Which of 9 crystals that contain germanium has a basal-plane lattice thermal conductivity at 300 K of 69 W/(m K), within 3 W/(m K)? The basal-plane lattice thermal conductivity at 300 K is calculated for one candidate at a time with r2SCAN in the unnamed code. The candidates and their transverse speed of sound, as found in earlier calculations, are as follows.

```
candidate           transverse speed of sound (km/s)
Si5Ge (P3m1)                                     4.8
ZnCu2GeTe4 (I-42m)                               2.1
Zn2SiGeAs4 (I-4)                                 3.0
SiGe (R-3m)                                      4.0
ZnGeAs2 (I-42d)                                  2.9
ZrHfGe2O8 (I-4)                                  3.7
Si7Ge5 (P3m1)                                    4.2
GeTe (R3m)                                       2.0
CdGeAs2 (I-42d)                                  2.4
```

Among crystals that contain germanium, a higher transverse speed of sound has mostly gone with a higher basal-plane lattice thermal conductivity at 300 K in earlier results, and the search uses this as a guide.

1. The first candidate is Zn2SiGeAs4, with a basal-plane lattice thermal conductivity at 300 K of 19 W/(m K).
2. The result is below the target. The next candidate, Si5Ge, has a higher transverse speed of sound of 4.8 km/s and gives 82 W/(m K).
3. By a linear estimate from the last two results, the target lies near a transverse speed of sound of 4.4 km/s. The closest remaining candidate is Si7Ge5 (4.2 km/s), which gives 67 W/(m K).

With this result the target is met, and the search among the crystals is complete.